The mean nearest-neighbour distance of ZrSnTe4 (P3m1) as a function of biaxial strain in the (0001) plane

Calculations with PBE+D3(BJ), done in VASP, are used to find the biaxial strain in the (0001) plane at which the mean nearest-neighbour distance of ZrSnTe4 (P3m1) comes to 2.933 Å, within a tolerance of 0.001 Å. For reference, the available settings are -1.6, -0.8, 0, +0.8 and +1.6 %, and no others.

At 0 %, the first calculation yields 2.921 Å.
The current value is too low. From physics, stretching a crystal usually moves its atoms apart, so the search steps to +0.8 %. This gives 2.927 Å.
A straight line through the last two runs reaches the target at about +1.60 %. The nearest available setting is +1.6 %, which gives 2.933 Å.
The value is now close enough to 2.933 Å, and the search ends after three runs.